This search looks for the pressure that brings the mean nearest-neighbour distance of Al7Pt4Ir (P2/m) to 2.467 Å, to within 0.003 Å, using PBE calculations in VASP. Calculations can be performed at 0, 4, 8 and 16 GPa only.

The search starts at 0 GPa, where the result is 2.502 Å.
The result is too high, and because pressure usually brings the atoms closer together, the search moves to 4 GPa. This run gives 2.482 Å.
The linear estimate from the last two runs is about 7.0 GPa. The run at 8 GPa, the closest available setting, gives 2.465 Å.
The target of 2.467 Å is met within the tolerance after three runs.